A chosen band gap for Cs2LiIrC6N6 (Fm-3m), reached by varying the biaxial strain in the (001) plane

The question is at what biaxial strain in the (001) plane the band gap of Cs2LiIrC6N6 (Fm-3m) equals 5.246 eV, give or take 0.006 eV. Each run is a PBEsol calculation in VASP 6.6.1. The available settings are 0, +1.2, +2.4 and +3.6 %, and no others.

The search begins at 0 %, with a result of 5.360 eV. Too high on the first run, at the edge of the range. Only one direction is left to search. With +1.2 %, the result is 5.322 eV. The linear estimate from the last two runs is about +3.6 %. The closest available setting is +3.6 %, and it gives 5.246 eV. This meets the target, and we stop.